At what biaxial strain in the (0001) plane does Ge3Sn3N8 (R3) reach a minimum direct gap of 1.90 eV, within 0.03 eV? To find out, I run calculations with HSE06@PBE in GPAW. The crystal structures had been relaxed with PBEsol before these calculations. The setup allows runs at -2.4, -1.6, -0.8 and 0 %, with no settings in between or beyond these.

At 0 % the result is 1.84 eV. The value from the first run, taken at an end of the range, was too low. The settings left to try all lie on the same side of it. Of these, −1.6 % is next, with a result of 2.05 eV. The straight line through the two latest points crosses the target at roughly −0.46 %. At −0.8 %, the nearest setting, the value is 1.98 eV. Between −0.8 % and 0 % the result passes the target of 1.90 eV, but neither of these two neighbouring settings lands within the tolerance. The nearest result is 1.84 eV, from 0 %. A straight-line estimate puts the target at about −0.34 %.